Among 8 crystals that contain beryllium, a crystal is sought whose formation energy is −0.28 eV/atom, to within 0.03 eV/atom. For this purpose the formation energy is calculated candidate by candidate with PW91 using SIESTA 5.4.2.

For each candidate, the volume per atom has already been calculated. The values are given below.

```
candidate      structure  volume per atom (Å³)
Be12Pt            I4/mmm                   8.4
Be12Ni            I4/mmm                   8.0
ZnBe2Cd4HgSe8         Cm                  25.7
Be2HgSeS2           Imm2                  18.7
Be4CdS5              R3m                  16.4
La2BeAs2Te         P-6m2                  33.9
Y2BeAs2Te          P-6m2                  29.6
BeSiN2             P-6m2                   9.8
```

Among crystals that contain beryllium, earlier results indicate that the formation energy is mostly lower where the volume per atom is larger. The candidates are selected with this in mind.

1. The first candidate is Y2BeAs2Te, for which a formation energy of −0.86 eV/atom is obtained.
2. A crystal with a smaller volume per atom is needed because the last value is too low. The choice falls on Be4CdS5 (volume per atom 16.4 Å³), which gives −0.94 eV/atom.
3. The calculation for Be4CdS5 leads away from the target, contrary to the rule of thumb. Other factors besides the volume per atom must be involved, and the search is resumed. To raise the result, a crystal with a smaller volume per atom is required, and Be12Ni, with 8.0 Å³, is selected. It gives 0.00 eV/atom.
4. If the last two results are joined by a straight line, the target corresponds to a volume per atom of about 10.5 Å³. Among the remaining crystals, BeSiN2, at 9.8 Å³, lies nearest. It yields −0.29 eV/atom.

This crystal is therefore the one that was sought, and the search ends.